## Volume per atom as a selection criterion for crystals of two elements

Candidates are drawn from 13 crystals of two elements, and for each in turn the volume per atom is calculated with AM05 in Quantum ESPRESSO 7.5. The aim is a value of 14.16 Å³, within 0.60 Å³.

For all candidates the mean atomic mass is available in advance:

```
candidate,mean atomic mass (u)
CdAu (CsCl type),155
TiSi (Pnma),38
AlMo3 (Pm-3n),79
SrO (rock salt),52
ZnSe (zinc blende),72
GaN (rock salt),42
SnC (wurtzite),65
ZrN (rock salt),53
AuSb2 (fluorite),147
Si3Sn5 (Cm),85
Si3N4 (P6_3/m),20
MgRh (CsCl type),64
InRh (CsCl type),109
```

Among crystals of two elements, a higher mean atomic mass has mostly gone with a larger volume per atom in earlier results, and the choice is guided by this.

1. Starting with SrO, one obtains 16.93 Å³.
2. With the result above the target, TiSi follows, having a mean atomic mass of 38 u, which is lower. Its result is 14.46 Å³.

The result falls within the tolerance of the target, so this is the crystal being sought.